**Finding a crystal with a set maximum zone-centre phonon frequency without LO shift among crystals of space group R3m**

Which of 13 crystals of space group R3m had a maximum zone-centre phonon frequency without LO shift of 324 cm⁻¹, within 20 cm⁻¹? We calculated one candidate after another with MACE-MPA-0 in MACE.

Earlier calculations had given the mean nearest-neighbour distance for every candidate, as listed below.

| candidate | mean nearest-neighbour distance (Å) |
|---|---|
| Ca2ZrHfO6 | 2.099 |
| Al4AsP3 | 2.387 |
| Sc2ZnO4 | 2.051 |
| MgZnSe2 | 2.520 |
| CaRu2PbO6 | 2.092 |
| NaScPBr | 2.751 |
| Al3In2As3N2 | 2.263 |
| GaIn6P7 | 2.545 |
| KSe3Cl | 2.659 |
| Hf2Si3Sn2C3 | 2.182 |
| Na2ZrAlBO6 | 1.792 |
| CaAlInO4 | 2.021 |
| LaLuBiSb | 3.145 |

For crystals of space group R3m, a larger mean nearest-neighbour distance had mostly come with a lower maximum zone-centre phonon frequency without LO shift in earlier results, so the search followed that trend.

The search began with Sc2ZnO4, at 608 cm⁻¹. To bring the value down, we picked Al4AsP3, with a larger mean nearest-neighbour distance of 2.387 Å, and obtained 446 cm⁻¹. From a straight line through the two latest results, the target lay near a mean nearest-neighbour distance of 2.640 Å. We took KSe3Cl, at 2.659 Å, and obtained 295 cm⁻¹. The linear estimate pointed to a mean nearest-neighbour distance of about 2.607 Å. Among the remaining candidates, GaIn6P7 was nearest with 2.545 Å, and it gave 336 cm⁻¹. This was the crystal the search had been looking for, found after four runs.